## Finding a match for a given maximum gap near the Fermi level in indium-doped crystals

This memo tracks a search over 15 indium-doped crystals. Target maximum gap near the Fermi level: 4.3 eV, within 0.2 eV. Runs use PBE in VASP 6.6.1, one crystal at a time.

Earlier runs already give the distance to the site's neighbours for all candidates. See the table.

| candidate | crystal structure | defect | mean distance to neighbours (Å) |
|---|---|---|---|
| Hf2SiGeO8 | I-4 | In-doped, cell of 24 atoms | 2.297 |
| MgZnSe2 | R-3m | In-doped, cell of 28 atoms | 2.797 |
| GaP | zinc blende | In-doped, cell of 32 atoms | 2.530 |
| CdZnS2 | P3m1 | In-doped, cell of 32 atoms | 2.547 |
| ScAlO3 | R32 | In-doped, cell of 40 atoms | 2.179 |
| Mg2ZnO3 | Immm | In-doped, cell of 30 atoms | 2.240 |
| MgZn3O4 | I-42m | In-doped, cell of 32 atoms | 2.123 |
| Mg3ZnO4 | C2/m | In-doped, cell of 32 atoms | 2.256 |
| HgTe | P3_221 | In-doped, cell of 24 atoms | 2.883 |
| Ba2SnO4 | I4/mmm | In-doped, cell of 35 atoms | 2.185 |
| CdTe | wurtzite | In-doped, cell of 36 atoms | 2.950 |
| Ge2SnTeSe2 | P3m1 | In-doped, cell of 24 atoms | 2.938 |
| Y2Hf2O7 | Fd-3m | In-doped, cell of 44 atoms | 2.160 |
| PtSnSe4 | Imma | In-doped, cell of 24 atoms | 2.791 |
| LiSi2N3 | Cmc2_1 | In-doped, cell of 36 atoms | 2.081 |

The choice follows a trend seen in earlier results. For indium-doped crystals, those with a larger distance to the site's neighbours mostly have a smaller maximum gap near the Fermi level. We start with In-doped Hf2SiGeO8. Result: 3.7 eV. Too low. Next is a crystal with a smaller distance to the site's neighbours: In-doped Y2Hf2O7, at 2.160 Å. It gives 3.3 eV. In-doped Y2Hf2O7 breaks the rule of thumb. Its result is further from the target, so the distance to the site's neighbours alone is not enough. The search continues. Since the result was too low, I moved to a crystal with a smaller distance to the site's neighbours, In-doped LiSi2N3 (2.081 Å), and got 4.2 eV. This is the crystal in question, and the search is done.